For ScTa2AlO8 (P2), the pressure is varied until the lattice parameter c equals 4.918 Å within 0.005 Å. All runs use LDA in SIESTA 5.4.2. The available settings are limited to 0, 4, 8 and 12 GPa.

First, 0 GPa is tried, giving 4.947 Å. So far the result is too high. It is known that pressure usually shortens the lattice parameters. The next setting was therefore 8 GPa, which gave 4.884 Å.

A linear estimate from the last two runs puts the target near 3.7 GPa. The closest setting available is 4 GPa, which gives 4.915 Å. The target of 4.918 Å is met within the tolerance. The search is complete after three runs.

The table below lists the runs described above, in the sequence in which they were performed.

| pressure (GPa) | c (Å) |
|---|---|
| 0 | 4.947 |
| 8 | 4.884 |
| 4 | 4.915 |